The question for LiPd (WC type) is at which biaxial strain in the (10-10) plane its maximum zone-centre phonon frequency without LO shift reaches 371 cm⁻¹, within 3 cm⁻¹. We answer it with PBEsol calculations in VASP. Runs exist for -1.5, 0, +1.5 and +3 % and for no other settings, so the question has to be answered on this grid.

The first run, at 0 %, gives 417 cm⁻¹. Too high, then. To learn which way to go, a second run is made at +1.5 %, and it gives 394 cm⁻¹. The linear estimate from the last two runs is about +3.0 %. The nearest available setting is +3 %, and there the value is 370 cm⁻¹. Since this lies within the tolerance, no further runs are needed. In total the search took three runs.

All of the runs discussed so far are collected in the following table in the order they were carried out.

| strain (%) | max. phonon at Γ, no LO shift (cm⁻¹) |
|---|---|
| 0 | 417 |
| 1.5 | 394 |
| 3 | 370 |